For Ge (diamond), we look for the share of Ge replaced by Si at which the shear modulus comes to 60.17 GPa, allowing a deviation of 0.60 GPa. Each run uses PBEsol in GPAW. Calculations are available only at the following settings: 0, 37.5, 50, 87.5 and 100 %.

To start, we try 50 %, which gives 56.30 GPa. So far the value is below the target. A second point at 0 % gives 47.33 GPa. The linear estimate from the last two runs is about 72 %. Taking the nearest setting, 87.5 %, we find 59.77 GPa. That value lies close enough to the target of 60.17 GPa, and the search stops after three runs.